### Which of the crystals that contain phosphorus has the wanted mean nearest-neighbour distance?

In this exercise we search among 10 crystals that contain phosphorus for one whose mean nearest-neighbour distance is 2.1768 Å within 0.0200 Å. Each candidate is calculated in turn with MACE-MPA-0 in MACE. Before any calculation, the mean atomic mass of all candidates is known. It is listed below.

| candidate | structure | mean atomic mass (u) |
|---|---|---|
| Al2InAsP2 | P3m1 | 51 |
| InSb2P3 | P-6m2 | 75 |
| Al5As4P | Imm2 | 47 |
| LaCo2P2 | I4/mmm | 64 |
| ScGaPN | I-4m2 | 40 |
| BaLi2MgP2O8 | P-3 | 26 |
| SiGeP2O | Cc | 36 |
| Al3InAsP3 | Amm2 | 45 |
| Al2AsP | R-3m | 40 |
| In3P2N | Pm | 70 |

For crystals that contain phosphorus, earlier results indicate that mean atomic mass and mean nearest-neighbour distance mostly rise together: those with a higher mean atomic mass tend to have a larger mean nearest-neighbour distance. We let this steer the search. First we calculate Al5As4P and obtain a mean nearest-neighbour distance of 2.4376 Å. The value lies above the target, so the next candidate should have a lower mean atomic mass. We take BaLi2MgP2O8, with 26 u, and obtain 1.7560 Å. Since the result is too low, we choose Al3InAsP3, whose mean atomic mass of 45 u is higher. The calculation gives 2.4245 Å. Since the result is too high, we choose SiGeP2O, whose mean atomic mass of 36 u is lower. The calculation gives 1.9442 Å. We are below the target and therefore move to a higher mean atomic mass. For ScGaPN, at 40 u, we find 2.1733 Å. The result meets the condition, so this is the crystal sought, found after five runs.